# Which of the crystals of space group R-3 has the density we want

We have 9 crystals of space group R-3 and want the one whose density is 5.8 g/cm³, within 0.1 g/cm³. Each candidate gets its own GFN1-xTB calculation in tblite, one after another.

The table below gives the mean atomic mass, which we already have for each candidate.

```
candidate  mean atomic mass (u)
ScGa3O6                   35.01
Ga3InO6                   42.00
TlMo6Se8                  94.12
Mo6PbS8                   69.29
Mo6SbSe8                  88.62
InMo6Se8                  88.15
LiW6Se8                  116.12
LiMo6Se8                  80.96
C                         12.01
```

Among earlier results for crystals of space group R-3, those with a higher mean atomic mass mostly have a higher density, so that is what guides the choice here. First up is InMo6Se8, which gives 7.4 g/cm³. We're above the target, so we pick Mo6PbS8, whose mean atomic mass of 69.29 u is lower. That gives 5.8 g/cm³. That settles it: this crystal is the one we were looking for.